We look for the biaxial strain in the (0001) plane at which AlInAsP (P3m1) has a density of 4.272 g/cm³, within 0.010 g/cm³, and run PET-MAD-S 1.6+D3(BJ) calculations in UPET 0.3.1 to find it. The workflow accepts only -0.75, 0, +0.75 and +1.5 % as settings, so the answer has to come from this list.

We begin with 0 %, which gives 4.295 g/cm³. With the value too high, we turn to +0.75 %, because stretching a crystal usually lowers its density. This run gives 4.245 g/cm³. We find no setting that hits 4.272 g/cm³. The results for 0 % and +0.75 % sit on either side of it, both outside the tolerance. Of the two, 0 % is closer, with 4.295 g/cm³. A straight line through both results crosses 4.272 g/cm³ near +0.34 %.